Here is a search problem. For Ge2Pb5C3 (P3m1), at which pressure does the density come to 9.434 g/cm³ within 0.040 g/cm³? The runs use PBEsol in VASP. Keep in mind that results can be obtained for 0, 1.5, 3 and 4.5 GPa only, so those are the settings we can check.

Our first try is at 0 GPa, and it comes out at 8.937 g/cm³. The value so far is too low. Since pressure raises the density, the next setting should be 1.5 GPa. It gives 9.165 g/cm³.

A linear estimate from the last two runs puts the target at roughly 3.3 GPa. The nearest setting we can use is 3 GPa, which gives 9.366 g/cm³. We moved in the right direction, just not far enough. The next run, at 4.5 GPa, gives 9.551 g/cm³. No setting meets the target. The neighbouring settings 3 GPa and 4.5 GPa give results on either side of 9.434 g/cm³, yet both miss the tolerance. Of the two, 3 GPa comes closest with 9.366 g/cm³. Drawing a straight line between them, we would expect the target at about 3.6 GPa.